The question here is which of 10 crystals of space group Cm has a minimum direct gap of 2.9 eV, within 0.1 eV. We calculate the minimum direct gap one candidate at a time with PBE in SIESTA 5.4.2. The table below gives the mean atomic mass of each candidate, which we know in advance.

| candidate | mean atomic mass (u) |
|---|---|
| TiSiC2 | 25.0 |
| AlIn3O6 | 46.7 |
| In2Cd3SiO8 | 51.6 |
| Sc2GaInO6 | 37.0 |
| CaMgC4 | 18.7 |
| Sc2Al3BN6 | 22.1 |
| Cd2SeS | 84.0 |
| AlGa2P3 | 43.2 |
| K2BrClO6 | 29.0 |
| Zn3Cd5S8 | 63.4 |

To choose the next candidate, we lean on earlier results for crystals of space group Cm, which show that those with a higher mean atomic mass mostly have a smaller minimum direct gap.

The first candidate is Cd2SeS, which gives 0.9 eV.

With the value below the target, AlIn3O6 is tried next for its lower mean atomic mass of 46.7 u. The result is 1.3 eV.

As the result falls short of the target, CaMgC4, with a lower mean atomic mass of 18.7 u, is calculated next and gives 3.0 eV.

That settles it: this is the crystal we were looking for, found after three runs.